This exercise finds the biaxial strain in the (0001) plane giving Al3InN4 (P3m1) a band gap of 1.305 eV, within 0.006 eV. All runs are PBEsol calculations in VASP 6.6.1. Only the settings -1.5, -1, -0.5 and 0 % are available for runs.

Starting at −1.5 % gives 1.261 eV.
The first result, taken at an end of the range, was too low. This leaves only one direction open. Running with −1 % gives 1.303 eV.
The target is reached at −1 %, with 1.303 eV. This took two runs.